The aim is to identify, among 10 crystals of space group P6_3/mcm, a crystal whose lattice parameter c is 5.2914 Å within 0.0300 Å. Calculations with PBEsol in the unnamed code are performed on one candidate at a time. Each candidate's mean atomic mass has been determined previously and is shown below.

| candidate | mean atomic mass (u) |
|---|---|
| W5Ge3 | 142.1 |
| Hf3Ti2Ga3 | 105.0 |
| Ta5Si3 | 123.6 |
| La5Pb3Cl | 150.2 |
| Hf5GaSn3 | 146.5 |
| Hf5CuSn3 | 145.8 |
| Mo5Ge3 | 87.2 |
| Ti5Ga4 | 57.6 |
| Ta5C3 | 117.6 |
| Ta5Ge3 | 140.3 |

Earlier results for crystals of space group P6_3/mcm show that those with a higher mean atomic mass mostly have a larger lattice parameter c, and this tendency guides the choice of candidates.

1. For Hf5CuSn3, the first candidate, the lattice parameter c is found to be 5.7509 Å.
2. Because this value is above the target, the next calculation concerns Ta5C3, whose mean atomic mass is lower, at 117.6 u. It returns 5.0716 Å.
3. Joining the last two results by a straight line indicates a mean atomic mass of roughly 126.7 u for the target. The nearest remaining candidate is Ta5Si3 (123.6 u), which gives 5.2196 Å.
4. The value lies below the target. The next candidate is therefore Ta5Ge3, with a higher mean atomic mass of 140.3 u, and its calculation yields 5.2780 Å.

The target is reached with Ta5Ge3, at 5.2780 Å, after four runs in total.